For ZnCu2SnSeS3 (P1), the strain along [010] under uniaxial stress was sought at which the mean nearest-neighbour distance equals 2.338 Å, within 0.001 Å. The answer was obtained from r2SCAN calculations in VASP. The settings at which runs are possible are limited to 0, +1.2, +2.4 and +3.6 %.

A value of 2.335 Å was obtained from the first run, at 0 %. It is known that stretching a crystal usually moves its atoms apart. With the current value too low, the search was therefore moved to +2.4 %, where 2.341 Å was found. A straight line through the last two runs reaches the target at about +1.2 %. The nearest available setting, +1.2 %, was run next and gave 2.338 Å. This agrees with the target of 2.338 Å within the tolerance. In total, three runs were made.